### Screening films with (11-20) faces that contain arsenic for a chosen ionisation energy

Task: among 11 films with (11-20) faces that contain arsenic, find one whose ionisation energy is 5.62 eV, within 0.03 eV. Candidates are computed one after another. We use LDA in VASP. From earlier calculations we have the following mean nearest-neighbour distances.

| candidate | crystal structure | film | mean nearest-neighbour distance (Å) |
|---|---|---|---|
| Al2Ga2In2SbAs5(11-20) | – | 8 Å, Sb at the surface | 2.46 |
| GaInAsP(11-20) | R3m | 8.1 Å | 2.41 |
| GaInBiAs(11-20) | P3m1 | 8.7 Å | 2.53 |
| Al2Ga2InAs5(11-20) | R3m | 8.1 Å | 2.44 |
| InBAs2(11-20) | R3m | 3.8 Å | 2.13 |
| Al3BAs4(11-20) | R3m | 3.8 Å | 2.23 |
| B3SbAsP(11-20) | P3m1 | 3.4 Å | 1.94 |
| AlGa4As3P2(11-20) | R3m | 3.9 Å | 2.33 |
| AlGaInAs3(11-20) | – | 8 Å, As at the surface | 2.45 |
| GaInSbAs(11-20) | P3m1 | 4.2 Å | 2.49 |
| Ga2InSbAs2(11-20) | P3m1 | 8.4 Å | 2.48 |

For films with (11-20) faces that contain arsenic, mean nearest-neighbour distances and ionisation energies mostly move in opposite directions in earlier results. So a larger mean nearest-neighbour distance points to a lower ionisation energy. The choice follows this rule.

1. The first candidate is Al2Ga2InAs5(11-20). Its ionisation energy comes out as 5.29 eV.
2. The result lies below the target. So we move to a smaller mean nearest-neighbour distance. Al3BAs4(11-20), with 2.23 Å, gives 5.61 eV.

That is the crystal we wanted. The search took two runs.